This search aims to find which of 10 crystals that contain niobium reaches a formation energy of -2.54 eV/atom, to within 0.10 eV/atom. The calculations use HSE06 in the unnamed plane-wave code, one crystal after another. What is known beforehand is the mean atomic mass of each crystal, listed in the table below.

| candidate | mean atomic mass (u) |
|---|---|
| Ti2NbGe6 (C222) | 69.4 |
| Nb2CoNi2Si4 (P3m1) | 52.7 |
| Nb5Co4W (P4/mmm) | 88.4 |
| Rb2KNb3O9 (P3m1) | 42.2 |
| NbO2 (Pbca) | 41.6 |
| Nb3In (P4/mmm) | 98.4 |
| ZrNbW2N2 (Amm2) | 96.6 |
| Ti3Nb3SiGe2 (P-62m) | 66.2 |
| NbVMo2 (F-43m) | 83.9 |
| Nb6CoRh (Pm-3) | 89.9 |

Earlier results for crystals that contain niobium offer a useful guide: among them, a higher mean atomic mass mostly goes with a higher formation energy. That pattern shapes the choice of which candidate to try.

First in line is Ti3Nb3SiGe2, with a calculated formation energy of -0.72 eV/atom. Being too high, the result points towards a lower mean atomic mass, so NbO2 is tried next. Its mean atomic mass is 41.6 u, and it yields -2.51 eV/atom. That falls inside the tolerance, so this is the crystal the search set out to find.